For MoS2 (R3m), we look for the number of layers at which the minimum direct gap equals 2.89 eV within a tolerance of 0.02 eV. The answer is found by running PBE0@PBE calculations in GPAW at several settings. The calculations start from crystal structures that had previously been relaxed with PBE+D3(BJ). Runs can be carried out at 1, 2, 3 and 5 layers and at no other settings.

The search begins at 1 layer, where the result is 2.96 eV. The search began at one end of the settings, where the result turned out too high. Only one direction was left open after that, and the following run, at 2 layers, gave 2.88 eV. The result falls within the tolerance around the target 2.89 eV, which ended the search after two runs.